The maximum zone-centre phonon frequency without LO shift as a criterion for choosing among crystals of space group I4/mmm

Which of 14 crystals of space group I4/mmm has a maximum zone-centre phonon frequency without LO shift of 337 cm⁻¹, within 20 cm⁻¹? The maximum zone-centre phonon frequency without LO shift is calculated for one candidate at a time with PET-OMat-S in UPET 0.3.1. We know the mean atomic mass of all candidates beforehand. It is given in the table.

```json
[
  {"candidate": "YScSi", "mean atomic mass (u)": 54},
  {"candidate": "Hf2VN3", "mean atomic mass (u)": 75},
  {"candidate": "VCu8", "mean atomic mass (u)": 62},
  {"candidate": "NiCuSn", "mean atomic mass (u)": 80},
  {"candidate": "Ni2PdPt", "mean atomic mass (u)": 105},
  {"candidate": "PrNi2Si2", "mean atomic mass (u)": 63},
  {"candidate": "Co2NiMo2", "mean atomic mass (u)": 74},
  {"candidate": "CeAl4", "mean atomic mass (u)": 50},
  {"candidate": "Ni8W", "mean atomic mass (u)": 73},
  {"candidate": "BaZn2B2", "mean atomic mass (u)": 58},
  {"candidate": "YNi2P2", "mean atomic mass (u)": 54},
  {"candidate": "Ni2Pd", "mean atomic mass (u)": 75},
  {"candidate": "Li2P2C", "mean atomic mass (u)": 18},
  {"candidate": "Zr3CN2", "mean atomic mass (u)": 52}
]
```

Among crystals of space group I4/mmm, a higher mean atomic mass has in earlier results mostly gone together with a lower maximum zone-centre phonon frequency without LO shift. The search draws on this tendency.

1. The search starts with Ni8W. The result is 287 cm⁻¹.
2. The value lies below the target. A lower mean atomic mass is called for, and PrNi2Si2, at 63 u, gives 337 cm⁻¹.

This meets the target of 337 cm⁻¹ within the tolerance. The crystal sought has been found after two runs.